**How to tune the band gap of GaInS2 (P-6m2) through the biaxial strain in the (0001) plane**

Our goal is a band gap of 1.35 eV for GaInS2 (P-6m2), within 0.02 eV, and the setting we can change is the biaxial strain in the (0001) plane. We find it by running HSE06@PBE calculations in GPAW 26.7.0. The atomic positions and cell shapes come from an earlier relaxation with PBE+D3(BJ). The settings available to us are limited to 0, +0.75, +1.5 and +2.25 %, so the search has to stay within these values.

Our first calculation is at +0.75 %, and the result is 1.66 eV.

We are too high so far. A single run does not show which way to go, so a second run at +1.5 % is needed. It gives 1.50 eV.

A linear estimate from the last two runs puts the target at about +2.20 %. The nearest setting we can use is +2.25 %, which gives 1.35 eV.

That result lies within the tolerance, and we can stop here. The search took three runs.

For reference, here are all the runs from this example, listed in the order they were made.

```
strain (%)  band gap (eV)
0.75                 1.66
1.5                  1.50
2.25                 1.35
```